Among 11 point defects in crystals that contain arsenic, which reaches a change in volume per atom of 1.146 % to within 0.070 %? Calculations with the unnamed code at the PBE level, one crystal at a time, decide it. Below are the distances to the site's neighbours of the candidates, as found in earlier calculations.

```
candidate    crystal structure                                                                defect  mean distance to neighbours (Å)
AlIn5As6                    Cm                                                              4.17% Sn                            2.757
In2AsP                     R3m                                             S-doped, cell of 28 atoms                            2.678
Cd3As2                P4_2/nmc                                            Si-doped, cell of 40 atoms                            2.594
Ta4As3P                     C2                                                              16.7% Ge                            2.646
Ca2Be4As3P                  Cm                                            Te-doped, cell of 50 atoms                            2.554
ZnSiAs2                    R3m                                                              14.3% Ga                            2.467
CuAsS                     Pnma                                            Co-doped, cell of 24 atoms                            2.247
Ga5In2As2P5                R3m                                             S-doped, cell of 42 atoms                            2.505
Al2SbAs                     Cm                                            Si-doped, cell of 24 atoms                            2.465
Ga2In2AsP3                Cmm2                                            Sb-doped, cell of 32 atoms                            2.689
AlGaSbAs                   R3m  Si-doped, +0.8% biaxial strain in the (0001) plane, cell of 28 atoms                            2.474
```

Following earlier results for point defects in crystals that contain arsenic, in which a larger distance to the site's neighbours mostly came with a larger change in volume per atom, the choice is made accordingly. First up is ZnSiAs2 with 14.3% Ga: 0.595 %. Too low. Next is Te-doped Ca2Be4As3P, with the larger distance to the site's neighbours of 2.554 Å, giving 1.130 %. The result is within tolerance, so this is the crystal sought, and the search ends after two runs.